This section searches for the biaxial strain in the (001) plane that gives Fe2GeS4 (spinel) a density of 4.700 g/cm³, with a tolerance of 0.008 g/cm³. All runs use PBEsol, as implemented in GPAW 26.7.0. Calculations are available only at -1.6, -0.8, 0, +0.8 and +1.6 %.

The first run, at 0 %, gives 4.662 g/cm³. So far the value is too low. The next setting, -0.8 %, is chosen on the side indicated by the fact that stretching a crystal usually lowers its density, and it gives 4.702 g/cm³. This run is within the tolerance, and the search concludes after two runs. Exactly 4.700 g/cm³ would require about -0.760 %, as interpolation between the runs shows.